## Finding the pressure that gives Al2GaInSbAs3 (P2_1) the wanted volume per atom

For Al2GaInSbAs3 (P2_1), we look for the pressure at which the volume per atom comes to 24.0 Å³, allowing 0.1 Å³ either way. We use PET-MAD-S 1.6 in UPET 0.3.1 for each calculation. The available settings are 0, 1.5, 3, 4.5 and 6 GPa, and runs can only be done at these values.

The calculation at 0 GPa comes first and gives 25.7 Å³. The current result is too high. We can use what we know, namely that pressure lowers the volume per atom, to pick 3 GPa as the next setting. It gives 24.5 Å³.

With a straight line through the two latest results, we expect the target near 4.3 GPa. The nearest setting we have is 4.5 GPa, and there we get 24.0 Å³. This result is within the tolerance, and we are done after three runs.